### The biaxial strain in the (11-20) plane at which GaN (wurtzite) reaches a target mean nearest-neighbour distance

Which biaxial strain in the (11-20) plane gives GaN (wurtzite) a mean nearest-neighbour distance of 1.936 Å, within 0.001 Å? We address this with LDA calculations in Quantum ESPRESSO 7.5. Calculations are available only at 0, +1.2, +2.4 and +3.6 %.

The first run, at +2.4 %, gives 1.943 Å.
The current result is too high. It is known that stretching a crystal usually moves its atoms apart. This points to +1.2 %, which yields 1.936 Å.
This agrees with the target within the tolerance, and the search ends.